The target is an effective electron mass of 0.637 mₑ, within 0.010 mₑ, among 9 crystals that contain hydrogen. The effective electron mass is obtained for one candidate at a time from LDA calculations in GPAW. All values refer to crystal structures that had been relaxed with PBEsol in an earlier step. For each candidate, the band gap has been obtained in earlier calculations. These values are as follows.

| candidate | structure | band gap (eV) |
|---|---|---|
| AgHF2 | R-3m | 1.23 |
| KPTeH2O3 | Cm | 2.83 |
| Li2PdH4 | I4/mmm | 1.04 |
| BeH2 | P3_121 | 6.42 |
| Rb2ZnCdH4I6O2 | P1 | 2.55 |
| Na2PtH4 | I4/mmm | 1.92 |
| CsPTeH2O3 | Cm | 2.55 |
| Mg3H2Cl4 | I4/mmm | 3.40 |
| RbZnH2I3O | Cc | 2.71 |

Earlier results for crystals that contain hydrogen show that those with a larger band gap mostly have a larger effective electron mass. This guides the choice of candidates.

The first candidate is Rb2ZnCdH4I6O2, whose effective electron mass comes out as 0.294 mₑ.

The result lies below the target. Moving to a larger band gap, the next candidate is BeH2, at 6.42 eV, and it gives 0.944 mₑ.

This is too high, so a crystal with a smaller band gap is taken next: Mg3H2Cl4, whose band gap is 3.40 eV. It gives 0.632 mₑ.

The result matches the target of 0.637 mₑ, so this is the crystal that was looked for.